# Selection from crystals that contain molybdenum for a given volume per atom

Looking among 15 crystals that contain molybdenum for a volume per atom of 7.1 Å³ within 0.6 Å³. Volume per atom is calculated for one candidate at a time, with PBE in the unnamed code.

Each candidate with its known mean atomic mass:

| candidate | structure | mean atomic mass (u) |
|---|---|---|
| TaMo2B3 | P-3m1 | 68 |
| W2MoC4 | P-6m2 | 73 |
| MoH5 | P6/mmm | 17 |
| PtMo2Te2 | P-3m1 | 128 |
| Al4W5Mo7 | P1 | 106 |
| KMo2 | Pnnm | 77 |
| LiMo3O4 | P-43m | 45 |
| KMo2 | P6/mmm | 77 |
| Ta2Mo | rutile | 153 |
| MoH3 | P6_322 | 25 |
| Cd2Mo | P6/mmm | 107 |
| Mo3P5 | Pm-3m | 55 |
| TiMoSe4 | P-3m1 | 77 |
| W2Mo | I4/mmm | 155 |
| WMo5 | P-3m1 | 111 |

The choice is guided by earlier results for crystals that contain molybdenum: where the mean atomic mass is higher, the volume per atom is mostly larger.

MoH5 first: 6.3 Å³. The value lies below the target, and a candidate with a higher mean atomic mass is taken: MoH3 (25 u), which gives 6.9 Å³. It is within tolerance, so this is the crystal sought.